Finding the biaxial strain in the (0001) plane at which Ta2C (CdI2 type) reaches a set density

Problem: at which biaxial strain in the (0001) plane does the density of Ta2C (CdI2 type) reach 15.012 g/cm³, within 0.040 g/cm³? Calculations with PW91 in ABINIT answer this. At settings other than -2, -1, 0, +1 and +2 %, no runs are possible.

A first calculation at 0 % yields 14.824 g/cm³.

So far the result is too low, and stretching a crystal usually lowers its density. This points to -1 % as the next setting. It gives 15.036 g/cm³.

This is within the tolerance, so the search ends here.

By interpolation, the setting for exactly 15.012 g/cm³ is about -0.89 %.